### Screening crystals that contain zinc for a chosen minimum direct gap

One at a time, 13 crystals that contain zinc are calculated with G0W0@PBE in VASP until one has a minimum direct gap of 5.7 eV, within 0.2 eV. The structures were relaxed beforehand with PBEsol.

The table lists the known mean atomic mass of every candidate.

| candidate | structure | mean atomic mass (u) |
|---|---|---|
| CaZnTeSe | P3m1 | 78.01 |
| ZnCdTeSe | R3m | 96.09 |
| KZnAs | P-6m2 | 59.80 |
| MgZn3O4 | P3m1 | 35.56 |
| ZnPbTe2 | P-4m2 | 131.94 |
| MgHf2ZnO6 | R3 | 54.27 |
| Mg3ZnO4 | P4/mmm | 25.29 |
| Mg2ZnO3 | Immm | 27.00 |
| CaZnAsF | P4/nmm | 49.84 |
| ZnF2 | P3_121 | 34.46 |
| MgZnHgS3 | P3m1 | 64.41 |
| ZnHgS2 | P6_3mc | 82.52 |
| Zn2TeSe | R3m | 84.33 |

Among crystals that contain zinc, a higher mean atomic mass mostly goes with lower values of minimum direct gap, according to earlier results. The search uses this. First comes MgZn3O4, which gives 2.5 eV. That is too low, so a crystal with a lower mean atomic mass comes next: Mg3ZnO4, with 25.29 u. It gives 5.7 eV. This is the crystal that was looked for, and the search ends.